For LiPb (CsCl type), we seek the thickness of a film with (110) faces that yields a work function of 3.709 eV to within 0.008 eV, by means of PBE calculations in CP2K 2026.2. Runs are available exclusively at 7.6, 12.6, 17.6 and 22.7 Å, and no intermediate settings were examined.

The search begins at 12.6 Å, where the value is 3.809 eV. As the result lies above the target and the direction of change is not yet known, a second calculation is carried out at 22.7 Å. It gives 3.686 eV. With the target bracketed by 12.6 Å and 22.7 Å, the next calculation is performed at 17.6 Å, giving 3.705 eV. The target is reproduced within the tolerance, and the search terminates at this point.